This search looks for the biaxial strain in the (11-20) plane that gives Y (hcp) a mean nearest-neighbour distance of 3.57 Å, to within 0.01 Å. Each run is a PBE calculation in CP2K 2026.2. Calculations are available only at -1.5, -0.75, 0, +0.75 and +1.5 %.

The first run is made at 0 %. The result is 3.55 Å. So far the value was too low. The search moved to +0.75 % because stretching a crystal usually moves its atoms apart. This run gave 3.57 Å. The value is within the tolerance of the target, so the search stopped.